**Na4SeS (P4/mmm): adjusting biaxial strain in the (001) plane to reach a chosen mean nearest-neighbour distance**

At which biaxial strain in the (001) plane does the mean nearest-neighbour distance of Na4SeS (P4/mmm) come to 2.8085 Å, within 0.0030 Å? We answer this with r2SCAN+D3(BJ) runs in GPAW 26.7.0. The setup allows runs at -2, -1, 0, +1 and +2 % and at no other settings.

We begin with 0 %, which yields 2.8362 Å.

The current value is too high. Because stretching a crystal usually moves its atoms apart, the search continues with -2 % and gets 2.8104 Å.

That is within the tolerance. The search takes two runs in total.